# Adjusting the biaxial strain in the (0001) plane until ZnSnN2 (R3m) has the required density

Goal: find the biaxial strain in the (0001) plane at which ZnSnN2 (R3m) has a density of 6.62 g/cm³ (±0.02 g/cm³). All runs used LDA in CP2K. Runs are only available at -2, -1, 0, +1 and +2 %.

Starting at 0 %: 6.73 g/cm³. The value is too high, and since stretching a crystal usually lowers its density, the next run uses +2 %. It gives 6.54 g/cm³. A linear estimate from the last two runs points to about +1.2 %, so I ran the nearest setting, +1 %: 6.63 g/cm³. Close enough to 6.62 g/cm³, so that ends the search after three runs.